This search finds the biaxial strain in the (001) plane for which ScAlN2 (P4/mmm) reaches a density of 4.06 g/cm³, with a tolerance of 0.01 g/cm³. Runs use r2SCAN in VASP. Runs are possible only at 0, +1.2, +2.4 and +3.6 %.

Run 1 is at +2.4 %: 4.00 g/cm³.

Stretching a crystal usually lowers its density. As the value is too low, +1.2 % is the next setting to try. It gives 4.06 g/cm³. With this result inside the tolerance, the search ends. It took two runs.